The question is at which thickness of a film with (11-20) faces the ionisation energy of Zn4TeSe2S (P3m1) comes to 5.36 eV, within 0.03 eV. It was answered by calculations with PBEsol using Quantum ESPRESSO 7.5. Only the values 4, 6, 8 and 10 Å can be sampled in the calculations.

Initially, a value of 5.94 eV was obtained at 4 Å. Since the first run, at the outermost setting, gave too high a value, only one direction was left open. Accordingly, 6 Å was examined next, and 5.73 eV was obtained. Since the last step approached the target without reaching it, the setting was moved further, to 8 Å, yielding 5.58 eV. The last step went in the right direction but not far enough, so the next run was made further on, at 10 Å. It gave 5.36 eV. The target of 5.36 eV was thus met within the tolerance, and no further runs were made.

A complete list of the runs, arranged in order of execution, is given in the following table.

```
thickness (Å)  ionisation energy (eV)
4                                5.94
6                                5.73
8                                5.58
10                               5.36
```